Among 12 crystals that contain indium, one is sought whose formation energy equals -2.68 eV/atom to within 0.09 eV/atom. Candidates are calculated one by one with r2SCAN in VASP 6.6.1. Values of the mean nearest-neighbour distance from earlier calculations are given below for all candidates.

```
candidate            mean nearest-neighbour distance (Å)
ScInSiGeO7 (C2)                                   1.7584
Ga4InAg3S8 (P4/m)                                 2.4177
Al5InSb4As2 (P3m1)                                2.5815
In5As3P2 (C2)                                     2.5855
InAu2Bi3 (P4/mmm)                                 3.1745
In2SiGeO7 (C2/m)                                  1.7622
Sc2Ga3InN6 (P-3m1)                                2.1778
Sr3Sc3In2C2 (P-4m2)                               2.6155
Al3In3Sb4As2 (P3m1)                               2.6197
Ga2In2SbAsP2 (Pm)                                 2.4624
InBAs2 (R3m)                                      2.2314
La2In (P6_3/mmc)                                  3.3637
```

In earlier results for crystals that contain indium, the mean nearest-neighbour distance and the formation energy mostly rise together: a larger mean nearest-neighbour distance comes with a higher formation energy. The search uses this.

1. The calculation for La2In, the first candidate, yields -0.49 eV/atom.
2. A value above the target calls for a smaller mean nearest-neighbour distance. The choice is Sc2Ga3InN6, whose mean nearest-neighbour distance is 2.1778 Å, and its result is -0.80 eV/atom.
3. Since the value is too high, the search moves to a smaller mean nearest-neighbour distance. ScInSiGeO7, with 1.7584 Å, gives -2.66 eV/atom.

This crystal is the one sought, and the search ends.